# Search across crystals of space group I4/mcm for a given volume per atom

The aim is to find, among 10 crystals of space group I4/mcm, one with a volume per atom of 11.69 Å³ within 1.00 Å³. Candidates are calculated one by one using PBEsol in the unnamed plane-wave code.

The table below gives the known mean atomic mass of every candidate.

```json
[
  {"candidate": "VN2", "mean atomic mass (u)": 26.32},
  {"candidate": "Sr", "mean atomic mass (u)": 87.62},
  {"candidate": "Ru2Si", "mean atomic mass (u)": 76.74},
  {"candidate": "Nb5Si3", "mean atomic mass (u)": 68.60},
  {"candidate": "Sb", "mean atomic mass (u)": 121.76},
  {"candidate": "CsPb2Br5", "mean atomic mass (u)": 118.35},
  {"candidate": "TlSe", "mean atomic mass (u)": 141.68},
  {"candidate": "Pb", "mean atomic mass (u)": 207.20},
  {"candidate": "Fe2B", "mean atomic mass (u)": 40.83},
  {"candidate": "AlPt3", "mean atomic mass (u)": 153.06}
]
```

The choice of candidate is guided by earlier results for crystals of space group I4/mcm: in these, the mean atomic mass and volume per atom mostly rise together, so a higher mean atomic mass points to a larger volume per atom.

We begin with Sb, which gives 32.44 Å³.

The result lies above the target. We therefore move to a lower mean atomic mass and try Fe2B (40.83 u), which gives 8.60 Å³.

Linear estimate for the mean atomic mass at the target: about 51.32 u. Nearest remaining candidate: Nb5Si3, at 68.60 u, giving 15.82 Å³.

After three runs, the workflow stops without finding a suitable crystal. The rule that guided the search, taken together with the values obtained, places the required mean atomic mass between 40.83 u and 68.60 u. No untried candidate lies within that interval. The nearest value came from Fe2B, with 8.60 Å³.